For Mn3Zn4Cu (Im-3m), the biaxial strain in the (111) plane is varied until the mean nearest-neighbour distance lies within 0.003 Å of 2.534 Å. The mean nearest-neighbour distance at each setting is calculated with PBE in Quantum ESPRESSO. Runs are available only at -3, -2, -1 and 0 %.

Run 1 at 0 %: 2.602 Å. The last result is too high. Given that stretching a crystal usually moves its atoms apart, the search continues with -1 %. The result there is 2.579 Å. From the last two runs, a straight line places the target at roughly -3.0 %, so the nearest available setting, -3 %, is run next and gives 2.535 Å. The result matches the target of 2.534 Å within the tolerance, so the search stops after three runs.